Let us find the share of In replaced by Al at which ScInN2 (C2/m) reaches a lattice parameter b of 3.1367 Å, to within 0.0100 Å. We try settings one at a time, calculating each with MACE at the MACE-MPA-0 level. The available settings are limited to 0, 33.3, 66.7 and 100 %.

As a starting point we take 0 %, which gives 3.2695 Å.

We began at one end of the range and got a value above the target. The search can only continue in one direction now. Trying 66.7 % gives 3.1432 Å. This is within the tolerance, so the search ends here.